This memo reports a search for the biaxial strain in the (0001) plane at which Rh3Pb2S2 (R-3m) has a density of states near the Fermi level of 0.598 states/eV per atom, to within 0.006 states/eV per atom. All runs use TPSS in VASP. Before these calculations, all structures were relaxed using r2SCAN. Runs are available only at -1.6, -0.8, 0, +0.8 and +1.6 %.

A first calculation at 0 % returns 0.542 states/eV per atom.

The result falls short of the target, and a single run cannot tell which way to move. At -1.6 %, the second run gives 0.482 states/eV per atom.

From the last two points, a linear estimate places the target at about +1.49 %. The run at +1.6 %, the closest setting, returns 0.599 states/eV per atom.

That is within tolerance of the target, so the search stops here.